We search 11 crystals of three elements for a maximum zone-centre phonon frequency without LO shift of 643.3 cm⁻¹ within 30.0 cm⁻¹, running PET-MAD-S 1.6 in UPET 0.3.1 for one candidate after another.

The volume per atom of each candidate is known from earlier calculations:

```
candidate,structure,volume per atom (Å³)
Ti3Al11W2,P4mm,15.327
AlBSb2,R3m,23.605
Ta2AlC,R-3m,14.318
Na6ZnGa2,R-3m,26.172
Y2Al3As2,C2/m,20.334
Zn6InBi,R-3m,19.222
BeSiN2,P-6m2,9.579
Hf2AsP,P6_3/mmc,18.652
ZnHg4Se5,I-4m2,28.230
Cd3Pt2Sn,R3m,21.758
CrW3O12,Pmm2,13.559
```

The choice of candidate follows a trend seen in earlier results for crystals of three elements: a larger volume per atom mostly comes with a lower maximum zone-centre phonon frequency without LO shift.

The first candidate is CrW3O12, with a maximum zone-centre phonon frequency without LO shift of 1024.5 cm⁻¹. Since the value is too high, we choose Y2Al3As2, whose volume per atom is larger at 20.334 Å³. The result is 282.8 cm⁻¹. Joining the last two results by a straight line gives a volume per atom of about 17.041 Å³. Hf2AsP, with 18.652 Å³, is nearest among those left and yields 388.8 cm⁻¹. A straight line through the last two results puts the target at a volume per atom of about 14.614 Å³. Of the remaining candidates, Ta2AlC comes nearest (14.318 Å³) and gives 639.6 cm⁻¹. This crystal meets the target of 643.3 cm⁻¹ within tolerance, so the search stops.